Let's find the pressure at which the band gap of CS2 (Cmce) hits 4.4 eV, within 0.1 eV. We use VASP 6.6.1 with DD-r2SCANH for each run. The geometry of each crystal comes from an earlier relaxation with HSE06+D3. The settings we can run are 0, 0.5, 1 and 2 GPa, and those are the only ones available to us.

At 0 GPa, our first calculation comes out at 5.8 eV.

Since the first run sat at one end of the range and its value was already too high, there is only one direction left to go. So we move to 1 GPa, which gives 4.9 eV.

A straight line through the last two runs reaches the target at about 1.56 GPa. The nearest setting we can use is 2 GPa, and it gives 4.5 eV.

This is close enough to 4.4 eV, and we can stop after three runs.